Calculations with LDA in Quantum ESPRESSO determine at which share of Pb replaced by Sn the volume per atom of PbTe (rock salt) reaches 32.27 Å³ within 0.10 Å³. Calculations are available only at 0, 25, 50, 75 and 100 %.

At 100 %, the first run yields 30.03 Å³.
The first run used an extreme setting and gave a value below the target, so only settings on one side remain. The next is 50 %, which gives 31.24 Å³.
From a straight line through the last two results, the target lies at about 7 %. We run at 0 %, the nearest setting available, and obtain 32.34 Å³.
This meets the target within tolerance, which ends the search.